Goal: find the pressure at which the volume per atom of LaZn2 (Imma) equals 22.1 Å³ to within 0.2 Å³. Method: SevenNet-l3i5 calculations in SevenNet 0.13.0. For this question, the set of allowed settings is fixed: 0, 2, 4 and 6 GPa.

We start at 2 GPa. The result is 21.7 Å³.

At this point the result is too low. It is known that pressure lowers the volume per atom. Applying this, the next setting is 0 GPa, and the run gives 22.8 Å³. The search ends without a match. The target of 22.1 Å³ lies between the results for the neighbouring settings 0 GPa and 2 GPa, but neither result is within the tolerance. The closer of the two is 2 GPa, with 21.7 Å³. A straight line between the two results reaches the target at about 1.3 GPa.